Looking through crystals that contain gallium for a set value of band gap

The question: which of 13 crystals that contain gallium has a band gap of 0.917 eV, within 0.050 eV? We calculate the band gap with PBEsol+D3 in SIESTA, one candidate at a time.

We start from known values. Earlier calculations give the following volumes per atom:

```
candidate	volume per atom (Å³)
SrGaSiH (P3m1)	17.9
Ga2SeS (P6_3mc)	22.5
AlGaCu2Te4 (I-4)	26.8
Ga4Te2SeS (P3m1)	26.3
ZnGa2O4 (spinel)	10.4
GaInSbP (Pm)	26.9
GaAlN2 (P4/mmm)	8.9
GaIn2P3 (I-4m2)	23.5
Ga4As3P (P-43m)	22.0
Ga6SbAs3N2 (P3m1)	19.6
GaIn3Se4 (P3m1)	27.3
GaBP2 (P3m1)	15.6
Ga3In2Sb5 (I-4m2)	30.9
```

We can use a trend from earlier results. For crystals that contain gallium, the band gap is mostly smaller where the volume per atom is larger. The first candidate is Ga2SeS, and its band gap comes out as 1.154 eV. The value is too high. Going to a larger volume per atom, the next candidate is Ga4Te2SeS at 26.3 Å³, giving 0.221 eV. Going by a straight line through the last two points, a volume per atom of about 23.5 Å³ should hit the target. The nearest candidate left is GaIn2P3 (23.5 Å³), giving 0.944 eV. That matches 0.917 eV within the tolerance, so this crystal is our answer.